### Which of the crystals that contain aluminium has the wanted formation energy

Which of these 12 crystals that contain aluminium has a formation energy of −0.5484 eV/atom, within 0.0300 eV/atom? I answered this with PBE calculations in the unnamed plane-wave code, one candidate after another.

For reference, here is the mean nearest-neighbour distance of every candidate from earlier calculations.

```
candidate               mean nearest-neighbour distance (Å)
AlIn5Sb4As2 (Pm)                                       2.71
AlGa2As2N (P3m1)                                       2.22
Mn4Al4Co3NiSi4 (P-43m)                                 2.43
ScAlInN3 (Cc)                                          1.99
Al3CoNiPt (C2/m)                                       2.50
Al2GaPtRu2 (Cmmm)                                      2.59
MgAl (R-3m)                                            2.99
Al6NiAg3 (P-3m1)                                       2.55
GaAlP2 (F-43m)                                         2.38
ZnAlInO4 (R3m)                                         1.97
Al2GaAs3 (Cmc2_1)                                      2.48
AlGaInAs3 (P3m1)                                       2.51
```

In earlier results for crystals that contain aluminium, the mean nearest-neighbour distance and the formation energy mostly rise together, with a larger mean nearest-neighbour distance usually meaning a higher formation energy. This guides my choice. I start with AlGaInAs3, which gives −0.3352 eV/atom. The result is too high. Next is GaAlP2, whose mean nearest-neighbour distance is smaller at 2.38 Å, and it gives −0.5330 eV/atom. So this is the one, found after two runs.